Here the target is a density of 4.862 g/cm³, within 0.200 g/cm³. There are 9 crystals that contain antimony to choose from. We work through them one at a time with SevenNet-l3i5 in SevenNet.

The known values of mean atomic mass for the candidates are as follows.

```
candidate      structure  mean atomic mass (u)
AlSb            wurtzite                  74.4
Ag2Sb2Te3Se       I4/mmm                 115.1
Ag3Sb               Pmm2                 111.3
In10SbAs6P3           P1                  90.6
Al3GaSb2P2           R3m                  57.0
Al2Ga2InSb4As         Cm                  87.0
Ga2SbP              P3m1                  73.0
HfCrSb2            P-3m1                 118.5
Zn3Sb2             Pn-3m                  87.9
```

We use a rule from earlier results for crystals that contain antimony. A higher mean atomic mass usually comes with a higher density. This guides the choice.

Start with Ag2Sb2Te3Se. The calculated density is 6.925 g/cm³. This is above the target. Next comes In10SbAs6P3, whose mean atomic mass is lower: 90.6 u. It gives 5.141 g/cm³. The last two results, joined by a straight line, point to a mean atomic mass of roughly 86.8 u. Next: Al2Ga2InSb4As (87.0 u), result 4.840 g/cm³. This is the crystal we were looking for.